**A crystal with a set shear modulus among crystals that contain sulfur**

This search looks for a shear modulus of 8 GPa, within 1 GPa, among 10 crystals that contain sulfur, calculating one candidate at a time with PBE in the unnamed plane-wave code. Earlier calculations give the formation energy of each candidate:

```
candidate	structure	formation energy (eV/atom)
TaSO	Cmmm	-1.664
Cr2CdS4	spinel	-0.721
ZnHg2TeS2	Imm2	-0.305
LiIn2CuS4	I-4	-0.724
Zn3PbTe2SeS	Cm	-0.460
GaInS2	P4/mmm	-0.386
In2S3	R-3c	-0.534
Sc4Se2SO3	C2	-2.373
Sb2Te2S	P2_1/m	-0.136
ZnBe3Te2S2	R3m	-0.581
```

Among crystals that contain sulfur, earlier results link a higher formation energy to a lower shear modulus in most cases. The search uses this.

1. Candidate one is In2S3, at 23 GPa.
2. A higher formation energy should lower the result, so ZnHg2TeS2 (-0.305 eV/atom) follows and gives 18 GPa.
3. The value exceeds the target, which points to a higher formation energy. Sb2Te2S, with -0.136 eV/atom, gives 8 GPa.

With this result, the crystal sought is found after three runs.